Search over biaxial strain in the (110) plane for a target density in ZrCuWO6 (P4_2nm)

At what biaxial strain in the (110) plane does the density of ZrCuWO6 (P4_2nm) come to 6.82 g/cm³, within 0.01 g/cm³? To answer this, we carried out PBEsol calculations with GPAW. Runs could be performed only at -1, 0, +1 and +2 %.

The first run, at 0 %, gives 6.97 g/cm³. At this point the value is too high. It is known that stretching a crystal usually lowers its density. Following this, we chose +2 %, which gives 6.82 g/cm³. This is within the tolerance, so the search is complete.